**How the shear strain between [001] and [110] was adjusted to set the mean nearest-neighbour distance of TaMo (CsCl type)**

In this example we wanted to know at which shear strain between [001] and [110] the mean nearest-neighbour distance of TaMo (CsCl type) reached 2.709 Å, within 0.005 Å. We answered this with PBEsol calculations in VASP. We restricted ourselves to 0, +1.8, +3.6 and +5.4 %, because no calculations could be carried out at any other setting.

Our first run was at 0 %. It gave 2.769 Å. We had started at one end of the range, and the result there was already too high. Because no setting lay further out on that side, the search could only continue in the other direction. The next run used +1.8 % and returned 2.745 Å. We had moved the right way but not far enough. The next run, further on at +3.6 %, gave 2.722 Å. We drew a straight line through the last two results. It crossed the target at about +4.6 %, so we ran the nearest available setting, +5.4 %, and got 2.699 Å. We had run out of settings to try. The two neighbouring settings +3.6 % and +5.4 % bracketed the target of 2.709 Å, yet both missed the tolerance. Of the two, +5.4 % came closer, giving 2.699 Å. A linear estimate between them put the target at roughly +4.6 %.